For ZrSeS (P6_3mc) we ask which share of Zr replaced by Ti gives a lattice parameter c of 12.16 Å within 0.01 Å. The answer comes from a series of rVV10 calculations carried out in the unnamed code. We can only run the calculation at the following settings: 0, 25, 50, 75 and 100 %.

The first run, at 100 %, gives 12.05 Å. With the first run at one end of the range giving too low a value, the search can only continue toward the other end. The next step is 75 %, which yields 12.06 Å. We moved in the right direction, just not far enough. The next run, at 50 %, gives 12.08 Å. We keep going the same way, to 0 %, and obtain 12.16 Å. With this, we are within the tolerance of the target, and no further runs are needed.